We used UPET with PET-OMat-S to work out which biaxial strain in the (0001) plane gave ZnCdO2 (P3m1) an in-plane stress of 2.2 GPa, allowing 0.3 GPa either way. Only the settings -2, -1, +1 and +2 % are admissible for the calculations.

To begin with we ran at -2 %, and the result was -3.0 GPa. Since more stretching needs more tensile stress, and our value was too low, we went to +1 % next. It came out at 1.4 GPa.

Joining the last two results with a straight line pointed to about +1.5 % for the target. The run at +2 %, the nearest available setting, gave 2.7 GPa. In the end no setting worked. The target of 2.2 GPa lay between the results for +1 % and +2 %, which were neighbours, but neither result fell within the tolerance. The closer one was +2 %, with 2.7 GPa. A straight line between the two results reached the target at about +1.6 %.